Using PBEsol in VASP, we will calculate the minimum direct gap of 9 crystals of four elements one by one until we find one at 0.589 eV, allowing a deviation of 0.070 eV.

From earlier calculations we already know the mean nearest-neighbour distance of each candidate. The table lists them.

```
candidate   structure  mean nearest-neighbour distance (Å)
ZrAl2PbO6         R32                                 1.97
KY2AgO4          C2/m                                 2.35
AlInSn2O6          R3                                 2.01
SrSn2PbO6      P4/mmm                                 2.20
Sc2TaNbO8        Immm                                 1.99
LiZr2BiSe6       Pmm2                                 2.59
CsMgAgSe2       P-4m2                                 2.88
La2TiGeO7      Cmc2_1                                 1.97
AlGaP2S8           C2                                 2.09
```

Since earlier results for crystals of four elements show that a larger mean nearest-neighbour distance mostly comes with a smaller minimum direct gap, the mean nearest-neighbour distance gives us a hint about where to look. To start, we calculate Sc2TaNbO8 and obtain 2.291 eV. That is too high, so next is a crystal with a larger mean nearest-neighbour distance: LiZr2BiSe6, at 2.59 Å. It gives 0.860 eV. Because the result is too high, we choose CsMgAgSe2, whose mean nearest-neighbour distance of 2.88 Å is larger. Its result is 0.571 eV. With 0.571 eV, CsMgAgSe2 meets the target of 0.589 eV. The search took three runs.